The aim is to find the biaxial strain in the (0001) plane at which MgZnSe2 (P3m1) has a Poisson's ratio of 0.3573 to within 0.0006. Each run is a PBEsol calculation in Quantum ESPRESSO 7.5. Calculations are available only at -1.5, -1, -0.5 and 0 %.

At 0 %, the first calculation yields 0.3460. At the end of the range, the first run fell short of the target. That leaves the settings on one side only. With -1 %, the result is 0.3533. A straight line through the last two results puts the target near -1.55 %. We run the nearest available setting, -1.5 %, and get 0.3571. With the result this close to 0.3573, within the tolerance, no further runs are needed. The search took three runs.

Table of all runs in chronological order:

<table>
<tr><th>strain (%)</th><th>Poisson's ratio</th></tr>
<tr><td>0</td><td>0.3460</td></tr>
<tr><td>-1</td><td>0.3533</td></tr>
<tr><td>-1.5</td><td>0.3571</td></tr>
</table>